# Which of the crystals that contain gold has the wanted maximum zone-centre phonon frequency without LO shift

The task is to find, among 11 crystals that contain gold, one with a maximum zone-centre phonon frequency without LO shift of 481.26 cm⁻¹, give or take 20.00 cm⁻¹. Each candidate is calculated in turn with PET-MAD-S 1.6 in UPET. The mean atomic mass of each candidate is known in advance, as the table shows:

\begin{tabular}{lrr}
\hline
candidate & structure & mean atomic mass (u) \\
\hline
LaGa3Au & I-4m2 & 109.0 \\
Na2YAuF6 & Fm-3m & 44.6 \\
ZnAu2SiS4 & I-4 & 77.0 \\
CuAuPd2Sn2 & P-3m1 & 118.5 \\
In2AuBiSe2 & I-4m2 & 132.3 \\
CuAu & P4/mmm & 130.3 \\
AgAu3Se2 & R-3m & 142.8 \\
Cu2AuSn & F-43m & 110.7 \\
GaIn2AuP4 & Pmm2 & 77.5 \\
AuSn2 & fluorite & 144.8 \\
AuB3As3 & Pm & 64.9 \\
\hline
\end{tabular}

The choice of candidates draws on a trend seen in crystals that contain gold. There, a higher mean atomic mass mostly goes with a lower maximum zone-centre phonon frequency without LO shift.

1. We start with Cu2AuSn. The calculation gives 145.84 cm⁻¹.
2. The result is too low. The next pick is AuB3As3, with a lower mean atomic mass of 64.9 u. It returns 986.75 cm⁻¹.
3. This is above the target. A candidate with a higher mean atomic mass should help, and LaGa3Au has one, at 109.0 u. Its result is 220.62 cm⁻¹.
4. The result falls short. We turn to a crystal with a lower mean atomic mass: ZnAu2SiS4, at 77.0 u. Its result is 470.01 cm⁻¹.

The result falls within the tolerance. This is the crystal the search set out to find.